The task is to find the pressure at which HfO2 (P4_2/nmc) has a Young's modulus of 232.52 GPa, to within 3.00 GPa. The calculations use PBEsol in Quantum ESPRESSO. Only the following settings are available for runs: 0, 2.5, 5 and 7.5 GPa.

We begin at 7.5 GPa and obtain 268.04 GPa. The result at the extreme setting exceeds the target, which leaves settings on a single side. Of these, 2.5 GPa is the next to run, and it returns 233.65 GPa. This result is close enough to the target of 232.52 GPa, and we stop here after two runs.